**Search among crystals of three elements for a target maximum zone-centre phonon frequency without LO shift**

Among 15 crystals of three elements, a maximum zone-centre phonon frequency without LO shift of 369.0 cm⁻¹ (tolerance 10.0 cm⁻¹) is sought. Each candidate is calculated in turn with PBE+D3(BJ) using SIESTA.

From earlier calculations, the mean nearest-neighbour distance values are as follows.

| candidate | mean nearest-neighbour distance (Å) |
|---|---|
| GaAlSb2 (P3m1) | 2.666 |
| Mg2BiCl (R3m) | 2.700 |
| RbLaCl4 (R-3m) | 2.925 |
| In2SbAs (P3m1) | 2.714 |
| In2SbP (P-4m2) | 2.661 |
| GaAlP2 (P3m1) | 2.368 |
| GaAlAs2 (P3m1) | 2.466 |
| RbK5I6 (C2/m) | 3.483 |
| Mg3ZnO4 (Cmmm) | 2.112 |
| Mg3HgO4 (Cmmm) | 2.151 |
| ZnSnO2 (P4mm) | 2.088 |
| ZnSiN2 (R-3m) | 1.992 |
| Ga2TeSe (P-3m1) | 2.530 |
| SnPbO2 (P4/nmm) | 2.320 |
| Mg3GeO4 (Cmmm) | 2.151 |

Trend from earlier results, limited to crystals of three elements: larger mean nearest-neighbour distance, mostly lower maximum zone-centre phonon frequency without LO shift. Candidates are picked accordingly.

The first candidate is RbLaCl4, with a calculated maximum zone-centre phonon frequency without LO shift of 244.4 cm⁻¹. To bring the value up, In2SbP is taken next, with a smaller mean nearest-neighbour distance of 2.661 Å. It gives 281.9 cm⁻¹. Joining the last two results by a straight line, the target corresponds to a mean nearest-neighbour distance near 2.048 Å. Next is ZnSnO2, at 2.088 Å, giving 514.5 cm⁻¹. From the last two points, a linear estimate points to a mean nearest-neighbour distance of roughly 2.446 Å. GaAlAs2, with 2.466 Å, is the nearest candidate left. Its result is 363.5 cm⁻¹. This is the crystal sought, and the search ends.